Target longitudinal speed of sound: 3.23 km/s, within 0.06 km/s. Candidates: 13 crystals that contain mercury. Calculated one by one, PET-OMAD-S, UPET.

Earlier calculations give the volume per atom of each candidate. They are listed below.

| candidate | structure | volume per atom (Å³) |
|---|---|---|
| CdHgAs4 | F222 | 25.07 |
| CdHg5Te6 | P31m | 34.55 |
| CdHg3Te4 | P-43m | 34.55 |
| Mg3Cd5Hg2Se8S2 | Pm | 26.93 |
| ZnBeHgTe3 | P3m1 | 28.04 |
| Zn2Cd3HgTe6 | Cm | 32.14 |
| Zn5Hg3S8 | Pm | 21.32 |
| HgS | zinc blende | 25.33 |
| ZnHg3Te2S2 | Cm | 27.93 |
| MgZn3Hg2Se6 | Cm | 24.99 |
| HgTe | NiAs type | 27.54 |
| ZnHgSnSe3S | P1 | 26.00 |
| Mg2HgS3 | P3m1 | 23.43 |

Among crystals that contain mercury, earlier results link a larger volume per atom to a lower longitudinal speed of sound in most cases. The choice follows this. Run 1 is ZnBeHgTe3. Its longitudinal speed of sound comes out at 3.31 km/s. The value is too high. With a larger volume per atom of 32.14 Å³, Zn2Cd3HgTe6 is next and gives 3.19 km/s. This is the crystal we were looking for. The search ends.